# Searching among crystals that contain silicon for a crystal with a given minimum direct gap

I search 11 crystals that contain silicon for a minimum direct gap of 2.6 eV, allowing 0.1 eV. One candidate at a time, I compute the minimum direct gap with PBEsol in Elk. I took the crystal structures from earlier relaxations with r2SCAN. Below is the mean atomic mass of every candidate, known before the search.

| candidate | structure | mean atomic mass (u) |
|---|---|---|
| Si7Ge | P-43m | 33.65 |
| ZnSiP2 | P-4m2 | 38.85 |
| HfSi2GeO8 | Immm | 36.27 |
| Si2Sn | I-4m2 | 58.29 |
| SiGe3 | P-4m2 | 61.49 |
| Cd2SiSnP4 | I-4 | 61.94 |
| VCoSi | half-Heusler | 45.99 |
| SiGe | zinc blende | 50.36 |
| SiGeO4 | Cmmm | 27.45 |
| SiS2 | P3_221 | 30.74 |
| SnSiO4 | Cmmm | 35.13 |

I choose using a trend from earlier results for crystals that contain silicon: where the mean atomic mass is higher, the minimum direct gap is mostly smaller.

I start with ZnSiP2, whose minimum direct gap comes out as 0.7 eV. Since that falls short, I pick SiGeO4, with the lower mean atomic mass of 27.45 u. Its result is 3.1 eV. A linear estimate from the last two results gives a mean atomic mass of about 29.82 u. The closest remaining candidate is SiS2 (30.74 u), which yields 2.6 eV. That matches the target of 2.6 eV within the tolerance, so I stop here.